# Setting the density of Zn2SeS (P3m1) through adjustment of the biaxial strain in the (0001) plane

The aim is to find the biaxial strain in the (0001) plane at which the density of Zn2SeS (P3m1) reaches 4.760 g/cm³, to within 0.020 g/cm³. This is answered with PET-OMAD-S calculations in UPET 0.3.1. The available runs are restricted to -2.4, -1.2, 0, +1.2 and +2.4 %.

The search begins at 0 %, where the value is 4.835 g/cm³.
The value so far is too high. Since stretching a crystal usually lowers its density, the next setting lies on the side this indicates, and +1.2 % gives 4.756 g/cm³.
This falls within tolerance, so the search is complete after two runs.